Using r2SCAN in GPAW 26.7.0, we searched for the biaxial strain in the (001) plane that brings the density of AlGa3P4 (P-43m) to 3.677 g/cm³, with a tolerance of 0.009 g/cm³. Our runs are restricted to -2.4, -1.2, 0, +1.2 and +2.4 %, which means any answer must come from among these points.

The first run, at 0 %, gave 3.633 g/cm³. Since stretching a crystal usually lowers its density, and the value found so far was too low, the search shifted to −2.4 %, where the result was 3.733 g/cm³. A straight line through the last two runs reaches the target at about −1.1 %. The nearest available setting is −1.2 %, and the run there gave 3.682 g/cm³. Since this is within the tolerance, the search was complete.